Calculations with PBEsol in VASP 6.6.1 are used to identify the biaxial strain in the (0001) plane that brings the maximum zone-centre phonon frequency without LO shift of Al2AsP (R3m) to 410.17 cm⁻¹, within 0.40 cm⁻¹. The set of permitted settings comprises 0, +1, +2 and +3 % and nothing beyond these.

The search begins at 0 %, where the result is 416.34 cm⁻¹. A result above the target at the outermost setting leaves only one direction open for the search. The calculation proceeds to +2 %, which gives 410.25 cm⁻¹. The result is therefore close enough to the target of 410.17 cm⁻¹, and the search ends after two runs.